Goal: among 15 crystals of space group R3m, one with a minimum optical phonon frequency of 30.1 cm⁻¹, within 5.0 cm⁻¹. The minimum optical phonon frequency is calculated per candidate with rev-vdW-DF2 in VASP. The table below lists the bulk modulus of each candidate from earlier calculations.

```
candidate	bulk modulus (GPa)
GaInSe2	27.13
InPO3	86.43
GeSnTeS	38.20
In2TeSe	23.85
BiSbSe3	36.81
HgPbS2	39.19
HgSnS2	34.05
BiSbS3	36.15
ScSbSe3	37.34
Ga2TeSe	26.77
Al2TeSe	26.75
AlBAsN	147.73
ZnSnSeS	27.08
BN	140.06
ZnSnS2	27.43
```

Earlier results for crystals of space group R3m show that those with a higher bulk modulus mostly have a higher minimum optical phonon frequency. This guides the choice of the next candidate.

We start with AlBAsN and obtain a minimum optical phonon frequency of 154.4 cm⁻¹. The value is too high. BN, with a lower bulk modulus of 140.06 GPa, comes next and gives 741.0 cm⁻¹. With BN the result got worse, contrary to the rule of thumb. This shows that the bulk modulus is only a rough guide. We continue. Since the value is above the target, the next choice is In2TeSe, whose bulk modulus is lower at 23.85 GPa. The result is 34.6 cm⁻¹. This crystal is the one that was looked for, and the search ends.